Which biaxial strain in the (001) plane puts the band gap of MgGeN2 (Pna2_1) at 2.98 eV, within 0.02 eV? Calculations with PBEsol in GPAW 26.7.0 settle it. Runs are only available at -1.5, -0.75, 0, +0.75 and +1.5 %.

At −0.75 % the result is 2.93 eV. That falls short, and the direction isn't clear from one run. At 0 % I get 2.80 eV. The step went the wrong way. At −1.5 %, on the other side, I get 2.97 eV. That is within the tolerance, so the search stops here.